**Finding the biaxial strain in the (10-10) plane that gives BN (wurtzite) a desired density**

This section seeks the biaxial strain in the (10-10) plane at which BN (wurtzite) attains a density of 3.438 g/cm³, to within 0.005 g/cm³, using PBEsol as implemented in Quantum ESPRESSO. Calculations are available only at 0, +0.5, +1 and +1.5 %, so the answer can be given only in terms of these settings.

The first setting tried is 0 %, which gives 3.502 g/cm³. It is established that stretching a crystal usually lowers its density. As the value found up to this point is too high, the search continued at +0.5 %, where the calculation gave 3.470 g/cm³. A straight line through the last two runs reaches the target at about +1.00 %. The nearest available setting is +1 %, which gives 3.440 g/cm³. This falls within the tolerance around the target of 3.438 g/cm³, so the search closes after three runs.